Which of 9 point defects in crystals that contain oxygen has a change in volume per atom of 1.089 % (tolerance 0.060 %)? Candidates are evaluated sequentially with SevenNet-l3i5 in SevenNet 0.13.0.

For each candidate, the distance to the site's neighbours is available from earlier calculations and is given in the table below.

| candidate | crystal structure | defect | mean distance to neighbours (Å) |
|---|---|---|---|
| LuYO3 | P3m1 | Sc-doped, cell of 30 atoms | 2.062 |
| BaTiB2O6 | R-3 | Sb-doped, cell of 40 atoms | 2.085 |
| Si2CO6 | C2 | 25% B | 1.463 |
| MgTa2O6 | Pmn2_1 | P-doped, cell of 36 atoms | 2.398 |
| Al3InO6 | R3 | 4.17% N | 1.946 |
| MgZn2CdO4 | Pm | 6.25% F | 2.246 |
| CuO | P4_2/mmc | F-doped, cell of 32 atoms | 2.078 |
| HfSiO4 | I4_1/amd | As-doped, cell of 36 atoms | 2.169 |
| CdGeO3 | R-3 | 12.5% Sb | 2.427 |

The selection is guided by earlier results for point defects in crystals that contain oxygen: in these, distance to the site's neighbours and change in volume per atom mostly increase together.

1. For Sb-doped BaTiB2O6, the first candidate, the calculated change in volume per atom is 2.333 %.
2. The next candidate, Al3InO6 with 4.17% N, has a smaller distance to the site's neighbours of 1.946 Å, chosen because the last result was too high. Its result is 0.752 %.
3. Linear estimate: distance to the site's neighbours of about 1.976 Å. Among the remaining candidates, Sc-doped LuYO3 (2.062 Å) is nearest and yields −0.653 %.
4. The rule of thumb fails for Sc-doped LuYO3, showing that distance to the site's neighbours is an incomplete guide. Further candidates are evaluated. Since the result is below the target, a crystal with a larger distance to the site's neighbours comes next. F-doped CuO, at 2.078 Å, gives 1.074 %.

With this result, the crystal matching the target of 1.089 % is found.